The question was at which strain along [001] under uniaxial stress the density of Hf2Ti3N5 (I4/mmm) reaches 8.755 g/cm³, to within 0.010 g/cm³. I've tried to answer it with PET-OMat-S calculations in UPET 0.3.1. The set-up only allows runs at 0, +1.2, +2.4 and +3.6 %, so I can't check any intermediate values.

To begin with I did a run at 0 % and got 8.968 g/cm³.

Because stretching a crystal usually lowers its density, a value that is too high tells you which side of the range to search. I therefore went to +1.2 % and got 8.897 g/cm³.

A linear estimate from the last two points puts the target at roughly +3.6 %, so the next run was at +3.6 %, the closest available setting, giving 8.762 g/cm³.

That falls within the tolerance, so no further runs were needed.

For reference, here are all the runs described above, in the order I did them.

```
strain (%)  density (g/cm³)
0                     8.968
1.2                   8.897
3.6                   8.762
```